LuYO3 (P3m1): adjusting biaxial strain in the (0001) plane to obtain a required mean nearest-neighbour distance

The mean nearest-neighbour distance of LuYO3 (P3m1) is to be brought to 2.2725 Å, within 0.0020 Å, by adjusting the biaxial strain in the (0001) plane. All runs use PBE in CP2K. Only the settings 0, +1.2, +2.4 and +3.6 % are accessible to the calculations.

Starting at 0 %, the value obtained is 2.2549 Å. At this stage the result is too low. It is known that stretching a crystal usually moves its atoms apart. The search therefore moves to +2.4 %, where the value is 2.2858 Å. The straight line through the previous two results meets the target at about +1.4 %. Taking the nearest available setting, +1.2 %, the value obtained is 2.2723 Å. The target is thereby reached within the tolerance, which ends the search after a total of three runs.